Suppose a band gap of 0.49 eV is required, within 0.07 eV. Which of 8 crystals that contain scandium provides it? We calculate candidates one at a time, using VASP with TPSS.

Earlier calculations give the following values of mean nearest-neighbour distance for the candidates.

| candidate | structure | mean nearest-neighbour distance (Å) |
|---|---|---|
| ScIn3O6 | Cm | 2.09 |
| ScGa3O6 | Cm | 1.89 |
| ScRu | CsCl type | 2.76 |
| ScAlBi2O6 | P4/mmm | 2.07 |
| YScGaN3 | P3m1 | 2.26 |
| Sc4CN3 | Pm-3m | 2.28 |
| ScGaN2 | R-3m | 2.18 |
| Ba2ScTaO6 | Amm2 | 2.16 |

Earlier results for crystals that contain scandium show that those with a larger mean nearest-neighbour distance mostly have a smaller band gap. This guides the choice of the next candidate. We begin with Ba2ScTaO6 and obtain 1.29 eV. Too high, then. Next is Sc4CN3, whose mean nearest-neighbour distance of 2.28 Å is larger, and it yields 0.00 eV. By a straight line through the two latest results, the target lies near a mean nearest-neighbour distance of 2.23 Å. Trying YScGaN3 (2.26 Å) gives 0.82 eV. In this exercise the search finds no crystal. The results so far, read with the guiding rule, narrow the mean nearest-neighbour distance of the wanted crystal to the range from 2.26 Å to 2.28 Å. No untried candidate has a value in that range. The best result, 0.82 eV, belongs to YScGaN3.